# Which of the crystals of space group R3m has the wanted transverse speed of sound

Which of 14 crystals of space group R3m has a transverse speed of sound of 2.128 km/s, within 0.040 km/s? We calculate the transverse speed of sound with MACE-MPA-0 in MACE 0.3.16, one candidate at a time.

For each candidate, the mean nearest-neighbour distance is already known from earlier calculations:

\begin{tabular}{lr}
\hline
candidate & mean nearest-neighbour distance (Å) \\
\hline
Bi5Sb3 & 3.0255 \\
CaMgPt3O8 & 2.0762 \\
TaSiC2 & 1.9584 \\
Ge4TeSe3 & 2.6880 \\
MgAlGaSe4 & 2.4965 \\
TiSbO3 & 2.0166 \\
In5As2P2N & 2.4786 \\
Al3CuAg & 2.6898 \\
GaIn4As2P3 & 2.5701 \\
RbK3SeS4 & 2.7708 \\
Zn5TeSeS3 & 2.3980 \\
Al8As4P3N & 2.2698 \\
Mn2TeSe & 2.6160 \\
Al3InSb3N & 2.2712 \\
\hline
\end{tabular}

Among crystals of space group R3m, a larger mean nearest-neighbour distance mostly goes with a lower transverse speed of sound, as earlier results show. The search uses this to choose its candidates.

The first candidate, Zn5TeSeS3, gives 2.295 km/s. This is too high, so the next candidate has a larger mean nearest-neighbour distance: MgAlGaSe4, with 2.4965 Å. It gives 1.945 km/s. A linear estimate from the last two results points to a mean nearest-neighbour distance near 2.4450 Å. The closest remaining candidate is In5As2P2N (2.4786 Å), which yields 2.148 km/s. With this result, the search has found the crystal it needs.